At what biaxial strain in the (0001) plane does HfTiCrN3 (P3m1) reach a density of 8.831 g/cm³, to within 0.020 g/cm³? Calculations with PBE in VASP can settle this. The settings available are -2, -1, 0, +1 and +2 %. No other values can be run.

A first calculation at +2 % comes out at 8.652 g/cm³. At this point the result is too low. The physics helps here: stretching a crystal usually lowers its density. So 0 % is the sensible next step, and it returns 8.828 g/cm³. That meets the target within the tolerance, and the search ends here.